Candidates are taken from 13 platinum-doped crystals and calculated one by one with VASP at the PBE level, until one has a change in volume per atom within 0.10 % of 2.00 %. The distance to the site's neighbours of each candidate is known from earlier calculations:

| candidate | crystal structure | defect | mean distance to neighbours (Å) |
|---|---|---|---|
| SrZrGa4Pd4 | P4mm | Pt-doped, cell of 30 atoms | 2.588 |
| Al3Pd2 | P-3m1 | Pt-doped, cell of 30 atoms | 2.712 |
| LiAg2Sn | Heusler | Pt-doped, cell of 32 atoms | 2.802 |
| CoNi3Si8 | Pm-3m | Pt-doped, cell of 24 atoms | 2.461 |
| Fe3Co2Ni | P-3m1 | Pt-doped, cell of 36 atoms | 2.562 |
| Ni | fcc | Pt-doped, cell of 27 atoms | 2.540 |
| AlNi | CsCl type | Pt-doped, cell of 32 atoms | 2.583 |
| ScAuGe | P6_3mc | Pt-doped, cell of 36 atoms | 2.676 |
| Ru | hcp | Pt-doped, cell of 36 atoms | 2.720 |
| Cu | fcc | Pt-doped, cell of 27 atoms | 2.611 |
| HfIr3 | Cu3Au type | Pt-doped, cell of 32 atoms | 2.815 |
| KAgMo2C2 | P-6m2 | Pt-doped, cell of 24 atoms | 3.015 |
| NiAg | R-3m | Pt-doped, cell of 32 atoms | 2.695 |

In earlier results for platinum-doped crystals, distance to the site's neighbours and change in volume per atom mostly move in opposite directions: a larger distance to the site's neighbours means a smaller change in volume per atom. This informs which candidate is tried. Candidate 1: Pt-doped LiAg2Sn, result -0.98 %. Too low. Next candidate with a smaller distance to the site's neighbours: Pt-doped CoNi3Si8 (2.461 Å), result 3.08 %. A straight line through the last two results puts the target at a distance to the site's neighbours of about 2.552 Å. Of the candidates left, Pt-doped Fe3Co2Ni comes nearest, at 2.562 Å, and it gives 1.44 %. Fitting a straight line to the last two points gives a distance to the site's neighbours of about 2.528 Å. Pt-doped Ni, at 2.540 Å, is the nearest match left. It yields 2.00 %. The crystal sought has been found, after four runs.